## Finding a suitable maximum zone-centre phonon frequency without LO shift among crystals that contain nickel

We have 10 crystals that contain nickel and want one with a maximum zone-centre phonon frequency without LO shift of 305 cm⁻¹, within 5 cm⁻¹. The maximum zone-centre phonon frequency without LO shift is calculated for one candidate at a time, with PET-OMat-S using UPET.

The mean atomic mass is already known for every candidate and is listed in the table below.

| candidate | mean atomic mass (u) |
|---|---|
| Co2NiPt (P4mm) | 92.9 |
| NiPd5Si2Ge (Amm2) | 80.0 |
| FeCoNi2 (R-3m) | 58.0 |
| NiIrW2 (Pmmm) | 154.6 |
| Fe3NiPt (P4mm) | 84.3 |
| ZrNiSi2 (P4/mmm) | 51.5 |
| Co2NiSi (Heusler) | 51.2 |
| CrNiTe2 (R3m) | 91.5 |
| AlNi (WC type) | 42.8 |
| Ni4Cu5Sn3 (P3m1) | 75.7 |

Since earlier results for crystals that contain nickel show that a higher mean atomic mass mostly goes with a lower maximum zone-centre phonon frequency without LO shift, we can use the mean atomic mass to guide the choice.

1. The first candidate is CrNiTe2, with a maximum zone-centre phonon frequency without LO shift of 231 cm⁻¹.
2. Below the target: a lower mean atomic mass is needed, and Co2NiSi, at 51.2 u, gives 308 cm⁻¹.

This matches the target within the tolerance, so this crystal is the one we were looking for.